### Which biaxial strain in the (0001) plane puts the minimum direct gap of Bi3SbTe6 (R3m) where we want it

The question is at which biaxial strain in the (0001) plane the minimum direct gap of Bi3SbTe6 (R3m) reaches 0.247 eV, within 0.005 eV. I answered it with rev-vdW-DF2 calculations in Quantum ESPRESSO. The settings available are -1.5, -1, -0.5 and 0 %. No other values can be run.

I started at 0 %, which gives 0.187 eV. Too low on the first try, and that try was already at one end of the range. So the remaining candidates all lie on one side, and the next run uses -1 %, giving 0.248 eV. The result is within the tolerance around the target, which ends the search after two runs.